The biaxial strain in its plane at which the film height of Sb2S3 (single layer) reaches 6.542 Å, within 0.009 Å, was sought by calculations at the PBE level with GPAW. No runs can be carried out except at 0, +0.8, +1.6 and +2.4 %.

The search was started at 0 %. The result was 6.665 Å.

A value above the target was obtained in the first run, which used a setting at one end of the range. The search is therefore continued on the one remaining side, with +0.8 %. The result is 6.606 Å.

A straight line through the last two runs reaches the target at about +1.67 %. The nearest available setting, +1.6 %, was used next and gave 6.546 Å.

The target of 6.542 Å is thus met within the tolerance, and the search is ended after three runs.